Screening crystals that contain indium by maximum zone-centre phonon frequency without LO shift

Which of 11 crystals that contain indium has a maximum zone-centre phonon frequency without LO shift of 241 cm⁻¹, within 20 cm⁻¹? The maximum zone-centre phonon frequency without LO shift is calculated for one candidate at a time, with r2SCAN+D3(BJ) in the unnamed plane-wave code.

Each candidate has a known volume per atom. These values come from earlier calculations and are listed below.

| candidate | structure | volume per atom (Å³) |
|---|---|---|
| In2S3 | Cmc2_1 | 23.805 |
| Sc3In2N5 | I4/mmm | 11.760 |
| LuInCu2O4 | P-3m1 | 13.945 |
| InSe | P-6m2 | 29.562 |
| TaNbIn2O8 | P2 | 12.001 |
| InTe | P-6m2 | 35.966 |
| InS | P-6m2 | 26.396 |
| Y3Sc4InN8 | Pmmm | 12.710 |
| AlGaInAs3 | Imm2 | 24.247 |
| GaInS3 | Cmc2_1 | 22.263 |
| GaInSeS2 | Cmc2_1 | 23.332 |

We can use a trend here. Earlier results for crystals that contain indium show that the maximum zone-centre phonon frequency without LO shift is mostly lower where the volume per atom is larger. This points to the next candidate. We start with Sc3In2N5. The result is 647 cm⁻¹. Too high. We move to a larger volume per atom and pick InS (26.396 Å³). The result is 296 cm⁻¹. A straight line through the last two results puts the target at a volume per atom of about 28.689 Å³. Of those left, InSe comes nearest, at 29.562 Å³. It gives 229 cm⁻¹. Close enough. This is the crystal with a result near 241 cm⁻¹, and no more candidates are needed.